Tuning the lattice parameter c of LiCl (wurtzite) by pressure

The question is at which pressure the lattice parameter c of LiCl (wurtzite) comes to 6.15 Å to within 0.01 Å. It is answered by calculations with PET-MAD-S 1.6 in UPET. Calculations can be carried out at the following settings only: 0, 1, 2, 3 and 4 GPa.

Run 1, at 1 GPa, gives 6.21 Å. At this stage the result is too high, and pressure usually shortens the lattice parameters. Setting 2 GPa is therefore run next. It gives 6.14 Å. At 2 GPa, with 6.14 Å, the target is met. The search took two runs. By interpolation between the runs, the setting for exactly 6.15 Å is about 1.86 GPa.